For Mg2ZnCdS4 (P4mm), which pressure gives a volume per atom of 17.42 Å³, within 0.04 Å³? Each run is a PBEsol calculation in VASP. The calculations can be done at 0, 1.5, 3 and 4.5 GPa and at no other setting.

At 0 GPa, the first run gives 17.70 Å³. Because pressure lowers the volume per atom and the current value is too high, the next setting to try is 3 GPa. This yields 17.13 Å³.

From the last two runs, a straight line puts the target at about 1.5 GPa. At 1.5 GPa the value is 17.40 Å³. The target was 17.42 Å³. This result is within the tolerance, so the search ends.